### Searching over the strain along [001] under uniaxial stress to reach a target lattice thermal conductivity at 300 K for MgO (rock salt)

For MgO (rock salt), we looked for the strain along [001] under uniaxial stress at which the lattice thermal conductivity at 300 K was 50.94 W/(m K), give or take 0.30 W/(m K). We ran PET-OMAD-S in UPET at one setting after another. We restricted ourselves to -1.6, -0.8, 0, +0.8 and +1.6 %, because no calculations could be carried out at any other setting.

We began with a run at 0 %, which gave 48.23 W/(m K).

Too low. One run did not tell us the direction, so we made a second one at -1.6 % and got 51.08 W/(m K).

That result fell within the tolerance of the target, and we ended the search after two runs.

By interpolating between the runs, we found that the value would be exactly 50.94 W/(m K) at about -1.521 %.